At which thickness of a film with (0001) faces does the band gap of SiO2 (P3_221) come to 4.185 eV, give or take 0.010 eV? We answer this with rSCAN runs in VASP. Before these calculations, all structures had been relaxed with PBEsol. The available settings are limited to 5.5, 7.3, 9.1 and 10.9 Å, and the answer must be sought among these.

We started at 10.9 Å and got 4.305 eV. Since the first run already used an extreme setting and its value was too high, the search can only move one way. 7.3 Å is next and gives 4.179 eV. Close enough to 4.185 eV, so we're done.